The electron–phonon coupling constant of 12 crystals of space group P-3m1 is computed candidate by candidate at the PBEsol level in the unnamed plane-wave code until a value of 0.815 within 0.020 is obtained.

Values of the Fermi velocity from earlier calculations are given below for all candidates.

```
candidate	mean Fermi velocity (×10⁵ m/s)
Nb2W	5.0
Hf2CN	5.5
TaMoC2	3.9
AgPdSn2	9.9
Ta2W	4.8
NiAgSn2	8.0
NiCuSn2	8.7
CuPdSn2	10.1
CuAgSn2	10.7
In2CuAu	9.9
GaAg3	10.5
CuAgGe2	9.2
```

Earlier results for crystals of space group P-3m1 show that a higher Fermi velocity mostly goes with a smaller electron–phonon coupling constant, and this trend is used to guide the choice of candidates.

The first candidate, NiCuSn2, yields an electron–phonon coupling constant of 0.275.

Since this result is too low, a crystal with a lower Fermi velocity is selected next: TaMoC2, with 3.9 ×10⁵ m/s, which gives 0.920.

The target is estimated at a Fermi velocity of about 4.7 ×10⁵ m/s by a straight line through the last two points, and Ta2W, with 4.8 ×10⁵ m/s, is the closest remaining choice. It gives 0.557.

The wanted crystal could not be located among the candidates examined. It is inferred from the results and the governing rule that its Fermi velocity lies between 3.9 ×10⁵ m/s and 4.8 ×10⁵ m/s, a range in which no untried candidate is found. Across the three runs performed, the closest value, 0.920, was computed for TaMoC2.